Control of band gap in Ba3HfSn2O9 (P4/mmm) by biaxial strain in the (001) plane

Problem: determine the biaxial strain in the (001) plane that gives Ba3HfSn2O9 (P4/mmm) a band gap of 3.26 eV ± 0.02 eV. Method: HSE06@PBE, as run in GPAW 26.7.0. Before these calculations, the structures had been relaxed with a different method, r2SCAN. The admissible settings are -3, -2, -1 and 0 %, and no values between them are computed.

We begin at 0 %, which yields 3.14 eV.

Since the first run sat at the end of the available range and fell short of the target, the remaining candidates all lie on one side. -1 % is taken next and yields 3.26 eV.

This meets the target of 3.26 eV within the tolerance. The search is complete.